This work finds, by PBEsol calculations with VASP 6.6.1, the biaxial strain in the (001) plane for which the mean nearest-neighbour distance of WO2 (rutile) equals 1.981 Å to within 0.002 Å. Runs are available at -0.8, 0, +0.8 and +1.6 % and at no intermediate values.

The first run, at -0.8 %, gives 1.957 Å. Physical reasoning sets the next step: stretching a crystal usually moves its atoms apart. As the value is too low, the search continues at 0 % and obtains 1.969 Å.

Following a straight line through the latest pair of runs points to roughly +0.80 %. The calculation at +0.8 % returns 1.982 Å. Agreement with the target of 1.981 Å is within the tolerance, which concludes the search after three runs.